# Finding the pressure that gives NbPtS4 (P2/m) the wanted lattice parameter c

Here's a search for the pressure at which NbPtS4 (P2/m) has a lattice parameter c of 5.8898 Å (tolerance 0.0030 Å). All runs are PBE+D3(BJ), done in VASP. We can only run at 0, 0.5, 1 and 2 GPa, which means the closest match among those is the best we can report.

The first setting tried is 0 GPa, which gives 5.9460 Å. The current value is too high, and pressure usually shortens the lattice parameters. That makes 0.5 GPa the sensible next step. It gave 5.9321 Å. The linear estimate from the last two runs is about 2.02 GPa. I used the nearest available setting, 2 GPa, and got 5.8891 Å. That's within the tolerance, so the search is done.

Below is the full list of runs, in the same order as they were carried out.

| pressure (GPa) | c (Å) |
|---|---|
| 0 | 5.9460 |
| 0.5 | 5.9321 |
| 2 | 5.8891 |